Exercise: at which pressure does the lattice parameter c of Al2In2SbN3 (P3m1) reach 14.496 Å, within 0.010 Å? Calculations with rev-vdW-DF2 in VASP answer this. Runs are possible only at 0, 0.5, 1 and 2 GPa.

Start at 0 GPa: the result is 14.684 Å. With the value too high and given that pressure usually shortens the lattice parameters, the search moves to 1 GPa. Result: 14.579 Å. By a straight line through the last two runs, the target lies at about 1.79 GPa. Running 2 GPa, the closest available, yields 14.489 Å. Close enough to 14.496 Å, within the tolerance. Done.